The aim is the strain along [1-100] under uniaxial stress at which the mean nearest-neighbour distance of AlIn3As2P2 (R3m) comes to 2.5476 Å, within 0.0004 Å. The runs use PBE in VASP 6.6.1. The accessible settings are limited to -1.5, -0.75, 0, +0.75 and +1.5 %.

Run one, at +1.5 %: 2.5485 Å.

So far the result is too high. Because stretching a crystal usually moves its atoms apart, the search moves to +0.75 %. The result there is 2.5476 Å. The value falls within the tolerance, and no further runs are needed.